## Volume per atom of W (bcc) as a function of biaxial strain in the (001) plane

Target: a volume per atom of 16.399 Å³ (within 0.040 Å³) for W (bcc). The biaxial strain in the (001) plane is varied and each setting is calculated with PBE in CP2K. The answer is limited to the computed settings, which are -2, -1, 0, +1 and +2 %.

At 0 %, the starting point, the result is 16.018 Å³. The value so far is too low. Since stretching a crystal usually gives it more volume, the next run uses +1 %, which gives 16.211 Å³. Drawing a straight line through the last two runs puts the target near +2.0 %. The closest available setting is +2 %, which gives 16.412 Å³. This value is close enough to 16.399 Å³, so no further runs are needed. Total: three runs.